This search looks for the share of Ga replaced by Al that gives Sc3Ga2N5 (I4/mmm) a lattice parameter a of 3.123 Å, within 0.002 Å. All runs use r2SCAN in the unnamed plane-wave code. Only a fixed set of settings is available for runs, namely 0, 25, 50, 75 and 100 %.

Our first run is at 75 %, with a result of 3.095 Å.

The value is too low, but one run does not show the direction. We try 25 % next and get 3.113 Å.

We are closer but not yet there, so the next run goes further, to 0 %. It gives 3.123 Å.

With that, the result is inside the tolerance and no further runs are needed.

The table below collects every run from this page, in the order they were made.

```
share replaced (%)  a (Å)
75                  3.095
25                  3.113
0                   3.123
```